Calculations with PET-MAD-S 1.6 in UPET were used to determine at which biaxial strain in the (001) plane the volume per atom of Si3Ge (P2/m) comes to 21.56 Å³, within 0.04 Å³. Runs are available at 0, +0.8, +1.6 and +2.4 % and at no other settings, which means the setting in question can only be one of these.

Starting at +0.8 %, the calculation gives 21.02 Å³. It is known that stretching a crystal usually gives it more volume. With the current value too low, this pointed the search toward +1.6 %, and the run there gave 21.27 Å³. A straight line through the last two runs reaches the target at about +2.53 %, so the nearest available setting, +2.4 %, is taken next and gives 21.53 Å³. This satisfies the tolerance, and the search is complete.